To find a crystal with a minimum direct gap of 1.508 eV (within 0.080 eV) among 12 crystals of space group P3m1, I ran PBE calculations in FLEUR, one candidate after another. Bear in mind that the structures were relaxed with a different method, PBEsol, before these runs.

We already have the mean atomic mass for all of them, as listed here.

| candidate | mean atomic mass (u) |
|---|---|
| Mg3CdSeS3 | 45.06 |
| ScIn3N4 | 55.68 |
| MgHgSe2 | 95.71 |
| Zn6TeS5 | 56.68 |
| ScInO3 | 41.55 |
| Sc2GaN3 | 33.61 |
| Cd2SeS | 83.96 |
| Mg4TeSeS2 | 45.99 |
| CdPbTe2 | 143.70 |
| CaMg2BiAs | 74.52 |
| AlGa5N6 | 38.30 |
| LaAlO3 | 42.78 |

For crystals of space group P3m1, previous results suggest that where the mean atomic mass is higher, the minimum direct gap is mostly smaller. I let that guide the search. I started with Zn6TeS5, which came out at 0.234 eV. The value falls short, which calls for a lower mean atomic mass. Sc2GaN3, with 33.61 u, gave 2.453 eV. Drawing a straight line through the two latest results gives about 43.43 u for the mean atomic mass. LaAlO3, at 42.78 u, is the nearest of the remaining crystals, and its result was 2.713 eV. The result for LaAlO3 moved away from the target, against the rule of thumb, so the mean atomic mass is clearly not all that counts. Since the result is above the target, I picked Mg4TeSeS2, whose mean atomic mass is higher, at 45.99 u. It came out at 1.476 eV. So this is the crystal in question, and the search ended after four runs.